We want to find the share of S replaced by Se at which the band gap of SnS2 (CdI2 type) comes to 0.73 eV, to within 0.04 eV, and use r2SCAN+D3(BJ) calculations in VASP 6.6.1 for this purpose. The crystal structures used here had been relaxed beforehand with PBE+D3(BJ). We cannot choose the setting freely, because runs are possible only at 0, 16.7, 66.7, 83.3 and 100 %.

The search begins at 100 %, where the value is 0.61 eV. Since the first run, made at the end of the range, gave a value that was too low, every setting that could raise it lies on the same side. We take 83.3 % next and find 0.74 eV.

This agrees with the target within the tolerance, which concludes the search. Between the runs, an interpolation places the exact value of 0.73 eV at about 84.6 %.